Search for the biaxial strain in the (0001) plane that brings the band gap of ScAgO2 (P6_3/mmc) to 2.24 eV, within 0.01 eV, using PBEsol calculations in Quantum ESPRESSO 7.5. Only -1, -0.5, 0, +0.5 and +1 % can be run, and nothing else is available.

Run 1, at 0 %, gives 2.21 eV. Since the value is too low and one run cannot show the trend, a run at +1 % follows. It gives 2.27 eV.

From a linear estimate the target lies at about +0.50 %. The run at +0.5 %, as near as is available, gives 2.24 eV. That meets the target of 2.24 eV within tolerance. No further runs needed.

All runs described above are listed below in the order in which they were made.

```
strain (%)  band gap (eV)
0                    2.21
1                    2.27
0.5                  2.24
```